Task: set the thickness of a hydrogen-capped film with (110) faces so that the minimum direct gap of SiGe2Sn (I-42d) is 1.54 eV, within 0.06 eV. Method: HSE06@PBE. Program: GPAW. These calculations start from structures relaxed with another method, PBEsol. The available settings are 4.1, 6.2, 8.2 and 10.3 Å. No other setting can be run.

The first run, at 8.2 Å, gives 1.73 eV. This is too high. The direction is not yet known, so a second run is made at 10.3 Å. It gives 1.56 eV. The result is close enough to the target. No further run is needed.